We seek the biaxial strain in the (010) plane at which the volume per atom of TiPtSi (Pnma) comes to 14.381 Å³, within 0.030 Å³. Each run is a calculation with PBEsol in the unnamed plane-wave code. Runs are possible at -2, -1, 0, +1 and +2 % and at no other setting.

A first calculation at 0 % gives 14.541 Å³.

The current value is too high. Since stretching a crystal usually gives it more volume, the setting should move accordingly. The next run uses -2 %. Its value is 14.241 Å³.

By a linear estimate, the target lies at about -1.1 %. The closest setting we can use is -1 %, which gives 14.390 Å³.

The tolerance is satisfied. The search therefore ends.

The table below lists all runs described above in the order in which they were made.

```
strain (%)  volume per atom (Å³)
0                         14.541
-2                        14.241
-1                        14.390
```